A target formation energy among crystals that contain carbon

Target: a formation energy of 0.59 eV/atom, within 0.08 eV/atom, among 14 crystals that contain carbon. Candidates are computed in turn with PBE in Quantum ESPRESSO.

Earlier calculations give the mean nearest-neighbour distance of each candidate:

```
candidate,structure,mean nearest-neighbour distance (Å)
Ta6CN2,P-31c,2.1696
Hf4Ti2C3N3,Pm,2.2125
Zr2CN,P4mm,2.3061
SiGePbC,R3m,2.1331
Ti5C2N3,R-3m,2.1318
Nb2C,CdI2 type,2.1986
Zr4Al2CN,P-3m1,2.4626
TaSiC2,P6_3mc,1.9693
TaBC2,R3m,1.7964
Hf3C2N,Immm,2.2999
In3B5C,Amm2,1.9565
SnGeSiC,R3m,2.1103
Hf2Ti2CN3,R-3m,2.2057
Li6CO,P-6m2,2.0937
```

The choice is guided by earlier results for crystals that contain carbon: a larger mean nearest-neighbour distance has mostly come with a lower formation energy.

Zr2CN comes first. Its formation energy is -1.38 eV/atom.

The result is too low. Next comes In3B5C, whose mean nearest-neighbour distance is smaller (1.9565 Å). It gives 0.43 eV/atom.

Since the result falls short of the target, the next candidate is chosen with a smaller mean nearest-neighbour distance. This is TaBC2, with a mean nearest-neighbour distance of 1.7964 Å, and its calculation yields 0.52 eV/atom.

This is the crystal that was wanted, and the search ends.